The thickness of a film with (100) faces at which the minimum direct gap of AuPS4 (I-4) reaches 0.219 eV, within 0.050 eV, was sought by calculations at the vdW-DF-cx level with VASP. The geometries used were obtained from a preceding relaxation with PBE. Runs are available at 6.6, 9.8, 13.1 and 16.4 Å only.

The first run, at 9.8 Å, gave 0.916 eV.

The first value lies above the target. To establish which way to proceed, a second run was carried out at 13.1 Å. The result was 0.550 eV.

Although the change was in the right direction, it was insufficient. A run at 16.4 Å, further on, yielded 0.243 eV.

The target of 0.219 eV is thus met within the tolerance, and the search is ended after three runs.

The following table lists every run in the sequence in which it was carried out.

| thickness (Å) | minimum direct gap (eV) |
|---|---|
| 9.8 | 0.916 |
| 13.1 | 0.550 |
| 16.4 | 0.243 |